The question is which biaxial strain in the (0001) plane brings the density of CaHfAs2 (R-3m) to 6.994 g/cm³, within 0.008 g/cm³. Each run uses PBEsol in VASP 6.6.1. The search is limited to runs at -1, -0.5, 0, +0.5 and +1 %.

The first run, at -1 %, gives 7.032 g/cm³. The value so far is too high. Since stretching a crystal usually lowers its density, the next run uses -0.5 %, which gives 6.992 g/cm³. This is within tolerance of the target, 6.994 g/cm³, and the search ends after two runs.